# Adjusting the strain normal to the plane of GaIn4Sb5 (Cm) by varying the biaxial strain in the (001) plane

To determine the biaxial strain in the (001) plane at which GaIn4Sb5 (Cm) attains a strain normal to the plane of 1.5 %, within 0.3 %, a series of SevenNet-l3i5 calculations was carried out in SevenNet. Only the settings -2.4, -1.2, +1.2 and +2.4 % can be examined, as the runs are restricted to these values.

Starting at +2.4 %, the calculation gives -2.5 %. Because a crystal that is stretched in a plane usually gets thinner across it, a result that is too low points to the side of the range where -1.2 % lies, and the run at that setting gave 1.3 %. The result of 1.3 % at -1.2 % lies within the tolerance, and the search ends after two runs.